**Dependence of the density of KBr (rock salt) on share of K replaced by Rb**

At which share of K replaced by Rb does KBr (rock salt) attain a density of 3.275 g/cm³, to within 0.030 g/cm³? This was determined from PBEsol calculations performed with Quantum ESPRESSO 7.5. Calculations are available only at the following settings: 0, 25, 50, 75 and 100 %.

The search started at 50 % with a result of 3.141 g/cm³. This lies below the target. A second run at 25 %, needed to determine the direction of change, yields 2.993 g/cm³. From a linear estimate based on the last two runs, the target should be reached near 73 %. The run at 75 %, the nearest available setting, gives 3.287 g/cm³. This agrees with the target of 3.275 g/cm³ within the tolerance, and the search ends after three runs.

All of the calculations discussed in this section are listed below in the order of execution.

```
share replaced (%)  density (g/cm³)
50                            3.141
25                            2.993
75                            3.287
```